How to find the pressure that gives HfTiPb2O6 (P4/mmm) a wanted density

Using PBEsol in Quantum ESPRESSO, we calculate the density of HfTiPb2O6 (P4/mmm) at several settings of the pressure, looking for the one that gives 9.76 g/cm³ within 0.04 g/cm³. Runs are available at 0, 5, 10, 15 and 20 GPa and at no other settings.

Our starting point is 0 GPa, which gives 9.38 g/cm³. It helps to recall that pressure raises the density. With the value too low, this points us toward 10 GPa, which gives 9.85 g/cm³. The runs at 0 GPa and 10 GPa fall on either side of the target. We therefore try 5 GPa, which lies between them, and get 9.63 g/cm³. The search ends without a match. The settings 5 GPa and 10 GPa sit next to each other, and the target of 9.76 g/cm³ falls between their results, yet both miss the tolerance. Of the two, 10 GPa comes closest with 9.85 g/cm³. If we draw a straight line between the two results, it meets the target at roughly 8.0 GPa.